Search for the pressure that brings the mean nearest-neighbour distance of Si2SnC (R3m) to 2.065 Å, within 0.002 Å. The values are calculated with rev-vdW-DF2 in VASP. The calculations can be done at 0, 2, 4 and 8 GPa and at no other setting.

At 0 GPa, the first run gives 2.107 Å.
Because pressure usually brings the atoms closer together and the current value is too high, the next setting to try is 2 GPa. This yields 2.096 Å.
From the last two runs, a straight line puts the target at about 7.6 GPa. At 8 GPa the value is 2.066 Å.
The result is close enough to the target 2.065 Å. No further run is needed.